**Tuning the volume per atom of Co3Ni3Pt2 (Pm) through the strain along [010] under uniaxial stress**

The aim of this part of the work was to locate the strain along [010] under uniaxial stress for which the volume per atom of Co3Ni3Pt2 (Pm) equals 11.99 Å³ within a tolerance of 0.01 Å³. The calculations were carried out with PBEsol in VASP. Since runs are possible only at 0, +1.5, +3 and +4.5 %, the answer is restricted to these values.

An initial calculation at 0 % yields 11.88 Å³. It is known that stretching a crystal usually gives it more volume. As the current result was too low, this pointed to +1.5 % as the next setting, and the run there gave 11.95 Å³. A straight line through the last two results reaches the target at about +2.4 %. The nearest available setting is +3 %, which gives 12.02 Å³. Between the neighbouring settings +1.5 % and +3 % the result passes the target of 11.99 Å³, yet neither setting gives a value within the tolerance, so the search concluded without a match. The nearer result belongs to +3 % (12.02 Å³), and interpolating linearly suggests the target would be met at about +2.4 %.